Among 12 crystals that contain barium, a crystal with an elastic constant C12 of 91.4 GPa, within 2.0 GPa, is sought. Each candidate is calculated in turn with MACE-MPA-0 using MACE 0.3.16.

For each candidate, the volume per atom from previous calculations is given in the table below.

\begin{tabular}{lrr}
\hline
candidate & structure & volume per atom (Å³) \\
\hline
Ba2MgTeO6 & Fm-3m & 14.036 \\
Ba3HfSn2O9 & P4/mmm & 14.716 \\
Ba2VSbO6 & P4/mmm & 14.048 \\
BaCaCu2Se4 & P4/mmm & 25.695 \\
Ba2TaGaO6 & P4/mmm & 13.835 \\
PaBa2YO6 & Fm-3m & 17.487 \\
BaSrHfSnO6 & P4\_2/mmc & 14.376 \\
Ba2ZrTiSe6 & Fm-3m & 27.626 \\
BaZrTe3 & P6\_3/mmc & 34.347 \\
Ba2NbRuO6 & P4/mmm & 14.046 \\
BaGe5 & P6/mmm & 23.295 \\
KBa3Ru2O9 & P6\_3/mmc & 17.773 \\
\hline
\end{tabular}

The choice of candidates follows a trend seen in earlier results for crystals that contain barium, where a larger volume per atom mostly goes with a lower elastic constant C12.

The first candidate is PaBa2YO6, with a calculated elastic constant C12 of 71.3 GPa. Since the value falls short of the target, a crystal with a smaller volume per atom is chosen next. This is Ba2TaGaO6, at 13.835 Å³, which gives 92.6 GPa. This matches the target within the tolerance, so this crystal is the one sought.